Which shear strain between [11-20] and [0001] gives BN (P6_3/mmc) a minimum direct gap of 6.085 eV? The tolerance is 0.005 eV. Runs with HSE12s in VASP settle this. Before these calculations, all structures were relaxed with r2SCAN+rVV10. Runs are available only at the following settings: 0, +1.2, +2.4 and +3.6 %.

Run one is at 0 %. It gives 6.179 eV. The first setting tried was the outermost one available. The value it produced was too high. Only one direction is left open. The next run uses +1.2 % and returns 6.178 eV. More of the same change is needed. At +2.4 % the value is 6.154 eV. The direction was right, the step too short. A run at +3.6 % goes further. The result is 6.085 eV. This is close enough to the target. No further runs are needed.